We search 11 films that contain germanium for an ionisation energy of 4.849 eV, within 0.040 eV, calculating one candidate at a time with PBE in VASP.

The table below lists the band gap of each candidate from earlier calculations.

| candidate | crystal structure | film | band gap (eV) |
|---|---|---|---|
| SiGe2Sn(110) | I-42d | 4.2 Å, H-capped | 1.786 |
| Si4GeSn(010) | Imm2 | 8.1 Å, H-capped | 0.894 |
| Si3Ge2Sn(11-20) | P3m1 | 4.1 Å, H-capped | 2.024 |
| GeSe2(110) | I-42d | 12.9 Å | 1.452 |
| GeSn4C3(11-20) | P3m1 | 7.5 Å | 0.338 |
| Si3Ge(010) | P2_1/m | 7.8 Å, H-capped | 1.665 |
| Al8SiGeC4(11-20) | – | 7 Å, Ge at the surface | 0.273 |
| SnGeSiC(11-20) | P3m1 | 7.5 Å | 0.158 |
| SiGe3(11-20) | R3m | 4.0 Å, H-capped | 1.971 |
| ZnGeAs2(110) | I-42d | 10.2 Å | 0.431 |
| ZnGeAsP(11-20) | R3m | 4.0 Å | 1.166 |

The choice is guided by earlier results for films that contain germanium, in which a larger band gap mostly coincides with a higher ionisation energy. We start with SiGe3(11-20), which gives 4.993 eV. Above the target, the search moves to a smaller band gap and takes SiGe2Sn(110) (1.786 eV). This gives 4.987 eV. The result exceeds the target. The next candidate therefore has a smaller band gap: Si3Ge(010) (1.665 eV), which gives 4.865 eV. This crystal meets the target of 4.849 eV within the tolerance, and the search stops.